This part records a search among 12 crystals of space group P4_2/mmc for a Young's modulus of 85 GPa, within 3 GPa. Each candidate was calculated on its own with PET-OMat-S in UPET 0.3.1.

Each candidate's volume per atom is known from earlier calculations and is given in the following table.

| candidate | volume per atom (Å³) |
|---|---|
| MnAlCo2 | 11.539 |
| PdSe | 22.596 |
| NiSe | 18.799 |
| CuO | 11.081 |
| PtSe | 22.221 |
| PdS | 19.322 |
| PdO | 12.855 |
| SnSe | 31.171 |
| NiS | 15.837 |
| MnNi2Sb | 14.385 |
| PtS | 19.015 |
| LiCuS | 14.423 |

Earlier results show that, among crystals of space group P4_2/mmc, a larger volume per atom mostly goes with a lower Young's modulus. This guided which candidate I tried next.

For the first candidate, PdS, I obtained 58 GPa.

The value lies below the target, so I went on to LiCuS, whose volume per atom is smaller (14.423 Å³). It gave 85 GPa.

This crystal is the one I was looking for, so the search ends here.